### Which of the crystals of space group Pm meets a target bulk modulus

The task is to find which of 12 crystals of space group Pm has a bulk modulus of 59 GPa, to within 5 GPa. Calculations with PET-OMat-S in UPET 0.3.1 give the bulk modulus of one candidate at a time.

The following table reports the volume per atom of each candidate as known from earlier calculations.

```
candidate      volume per atom (Å³)
Ti3CoSi3Ge                   14.496
ZnAl2FeNi2                   11.940
Si7C                         17.484
ZrHf2NiSi4                   16.298
Sc2AlGa4InAs8                25.861
Al2Ga5InAs8                  24.438
Ti3CrCN3                      9.422
Ni4Pd3Si                     12.630
Zn2Hg2TeSeS2                 26.689
Al5GaSb5P                    28.419
Si7Sn                        22.061
ZrNi2PdSi4                   14.376
```

Earlier results indicate that, within crystals of space group Pm, the bulk modulus is mostly lower where the volume per atom is larger. This trend guides the selection.

The search starts with Ti3CrCN3, whose bulk modulus comes out at 260 GPa. Since the value is too high, the search moves to Al5GaSb5P, whose volume per atom is larger at 28.419 Å³. Its result is 51 GPa. A linear estimate calls for a volume per atom of about 27.692 Å³. The nearest candidate still untried is Zn2Hg2TeSeS2, at 26.689 Å³, and its result is 49 GPa. Contrary to the rule of thumb, Zn2Hg2TeSeS2 takes the result further from the target. The volume per atom evidently does not decide everything, and we continue. Since the value is too low, the search moves to Al2Ga5InAs8, whose volume per atom is smaller at 24.438 Å³. Its result is 59 GPa. This crystal is the one the search looks for, so the search ends.